Our question is simple to state: what pressure brings the mean nearest-neighbour distance of Al (fcc) to 2.7945 Å, to within 0.0050 Å? Calculations with PBEsol in SIESTA 5.4.2 will tell us. Runs are available at 0, 2.5, 5 and 10 GPa and at no other settings.

Our starting point is 0 GPa, which gives 2.8447 Å. The value so far is too high. We know that pressure usually brings the atoms closer together, so the next setting to try is 2.5 GPa. It gives 2.8182 Å.

Drawing a straight line through the last two results, we expect the target near 4.7 GPa. We run at 5 GPa, the closest setting we can use, and get 2.7947 Å. That result is close enough to 2.7945 Å, and we can stop.